At which share of Cd replaced by Mn does the lattice parameter a of CdS (wurtzite) come to 4.034 Å, within 0.003 Å? The question was answered with LDA calculations carried out in VASP 6.6.1. Runs are available at 0, 5.56, 12.5 and 25 % and at no other settings, which means the setting in question can only be one of these.

A first calculation at 5.56 % yields 4.071 Å. Since the value is too high and one run cannot indicate the direction, a second calculation is carried out at 12.5 %, with a result of 4.052 Å. A straight line through the last two runs reaches the target at about 19.1 %, so the nearest available setting, 25 %, is taken next and gives 4.035 Å. This satisfies the tolerance, and the search is complete.